**Searching crystals that contain sulfur for a given maximum zone-centre phonon frequency without LO shift**

The task is to find, among 11 crystals that contain sulfur, one with a maximum zone-centre phonon frequency without LO shift of 289.2 cm⁻¹ ± 10.0 cm⁻¹. The candidates are calculated one after another with MACE-MPA-0 in MACE 0.3.16.

Known mean atomic masses of the candidates:

```
candidate,structure,mean atomic mass (u)
PdPtS2,P-3m1,91.41
VCuSO2,P4/mmm,35.71
Hg4SeS3,P3m1,122.19
ZnHg3Se2S2,Cm,111.15
Sn5SeS4,Immm,80.08
Ge2BiSb3S8,C222,69.71
Zn4P2S,P4/mmm,50.79
BaRuSO2,P4/mmm,60.49
La2NbCoS6,P4/mmm,62.20
Li6S2ICl,P4/mmm,26.81
Zr2HfMoS8,C2/m,59.45
```

For crystals that contain sulfur, earlier results suggest that a higher mean atomic mass usually comes with a lower maximum zone-centre phonon frequency without LO shift, so the choice follows that trend.

For Sn5SeS4, chosen first, the result is 232.8 cm⁻¹. The value is too low. Moving to a lower mean atomic mass, we calculate Ge2BiSb3S8, whose mean atomic mass is 69.71 u, and obtain 262.8 cm⁻¹. A straight line through the last two results puts the target at a mean atomic mass of about 60.58 u. Of the remaining candidates, BaRuSO2 comes nearest (60.49 u) and gives 295.9 cm⁻¹. This matches the target of 289.2 cm⁻¹ within the tolerance. The crystal sought has been found.